Tuning the lattice parameter a of TaNbTl2S5O (Pmmm) through the pressure

At which pressure does TaNbTl2S5O (Pmmm) reach a lattice parameter a of 4.391 Å, within 0.002 Å? This is answered with PBEsol calculations in VASP 6.6.1. Only the settings 0, 1, 2 and 3 GPa are available for calculation.

Run 1 is at 2 GPa and gives 4.403 Å.

The last result was too high. The relevant physical fact is that pressure usually shortens the lattice parameters. Accordingly, 3 GPa was chosen next. This run gave 4.391 Å. The deviation from 4.391 Å is within the tolerance. In total, the search took two runs.